Search among crystals that contain zirconium for a target formation energy

This search looks among 11 crystals that contain zirconium for a formation energy of −1.321 eV/atom, within 0.050 eV/atom, calculating one candidate at a time with revPBE in Quantum ESPRESSO 7.5. Below, the known mean atomic mass is given for each candidate.

| candidate | structure | mean atomic mass (u) |
|---|---|---|
| Zr6SiSnB | P-6 | 78.3 |
| ZrPtRuSi2 | I-4m2 | 88.7 |
| ZrNiRuSi2 | I-4m2 | 61.4 |
| Zr3Al | Cu3Au type | 75.2 |
| ZrS | rock salt | 61.6 |
| ZrN | rock salt | 52.6 |
| Zr3Hf | Cu3Au type | 113.0 |
| ZrO | rock salt | 53.6 |
| ZrC | rock salt | 51.6 |
| Zr3Si | Cu3Au type | 75.4 |
| ZrRu | CsCl type | 96.1 |

In earlier results for crystals that contain zirconium, crystals with a higher mean atomic mass mostly show a higher formation energy, and the candidates are chosen accordingly. ZrO is the first candidate. Its formation energy is −2.102 eV/atom. Since the result is too low, Zr6SiSnB is chosen for its higher mean atomic mass (78.3 u). It gives −0.534 eV/atom. Using a straight line through the last two results, the target mean atomic mass is about 65.9 u. Among the remaining candidates ZrS is closest, at 61.6 u, and yields −1.296 eV/atom. That value lies within the tolerance, and the search among crystals ends here after three runs.